## Screening films that contain aluminium by electron affinity

Among 8 films that contain aluminium, find one with an electron affinity of 4.420 eV to within 0.030 eV. Each candidate needs its own PBEsol+D3(BJ) calculation in VASP 6.6.1. The geometries come from an earlier relaxation with PBE.

Below is the band gap for each candidate. These values come from earlier calculations.

| candidate | crystal structure | film | band gap (eV) |
|---|---|---|---|
| Al2InP2N(11-20) | P3m1 | 3.7 Å | 2.061 |
| Al2InN3(11-20) | P3m1 | 9.8 Å | 1.109 |
| AlGa2As2N(100) | I-4m2 | 3.8 Å | 0.383 |
| AlInAs2(11-20) | R3m | 6.3 Å | 0.453 |
| Al2Ga3As5(100) | Imm2 | 8.1 Å | 1.081 |
| Al6SbAs4P(010) | Cm | 18.4 Å | 0.765 |
| AlInO3(100) | C2/m | 12.8 Å | 2.296 |
| Al2CS(11-20) | R3m | 6.9 Å | 1.071 |

Earlier work on films that contain aluminium helps here. In those crystals, the electron affinity mostly falls as the band gap rises. So we pick candidates accordingly.

Al2CS(11-20) comes first. Its electron affinity is 3.809 eV.

That is too low. So we pick a crystal with a smaller band gap: AlGa2As2N(100), whose band gap is 0.383 eV. It gives 4.531 eV.

The last two results, joined by a straight line, point to a band gap of roughly 0.489 eV. Next: AlInAs2(11-20) (0.453 eV), result 4.750 eV.

So AlInAs2(11-20) moved us away from the target. The rule of thumb fails here, and the band gap is not the whole story. The search goes on. A larger band gap should bring the value down. So we try Al6SbAs4P(010), at 0.765 eV. The result is 4.436 eV.

This is the crystal we were looking for.